This memo records a search among 9 crystals of space group R-3c for a formation energy of -1.238 eV/atom within 0.100 eV/atom, calculating one candidate at a time with PBEsol in GPAW. Candidate volumes per atom from earlier calculations are tabulated below.

```
candidate  volume per atom (Å³)
Mn2Se3                     17.5
LuBO3                      11.2
Li2Cl3                     18.5
CdCO3                      11.4
Mn2S3                      14.5
YAlS3                      19.0
SrNbO3                     12.9
Al5Mo                      15.2
Mn2Te3                     21.6
```

For crystals of space group R-3c, earlier results show that those with a larger volume per atom mostly have a higher formation energy. The next candidate is chosen on this basis.

LuBO3 is calculated first. Its formation energy is -3.109 eV/atom.

To raise the value, a crystal with a larger volume per atom is taken: Li2Cl3, at 18.5 Å³. Its result is -1.302 eV/atom.

This crystal is the one sought. The search is complete.